Using VASP 6.6.1 at the TASK level, we search for the biaxial strain in the (110) plane that brings the band gap of GaN (zinc blende) to 2.592 eV within 0.020 eV. Before the present calculations, each structure was relaxed with r2SCAN. We considered exclusively the values -1.2, 0, +1.2 and +2.4 %.

The first run, at 0 %, gives 2.784 eV. This is too high, and one run does not indicate the direction, so a second run at +2.4 % follows. It gives 2.373 eV. The linear estimate from the last two runs is about +1.1 %. At +1.2 %, nearest to it, the result is 2.588 eV. This lies within the tolerance of the target, so the search ends after three runs.